This search looks for the share of Ga replaced by B that brings the volume per atom of AlGa2InP4 (Amm2) to 19.053 Å³ within 0.200 Å³. All runs use PET-MAD-S 1.6 in UPET 0.3.1. For now, the runs are limited to the settings 0, 25, 50, 75 and 100 %.

A first run at 100 % comes out at 16.773 Å³.

Too low at the extreme setting means the remaining settings are all on one side. The next run uses 50 % and returns 19.129 Å³. This lies within the tolerance, so the search ends here.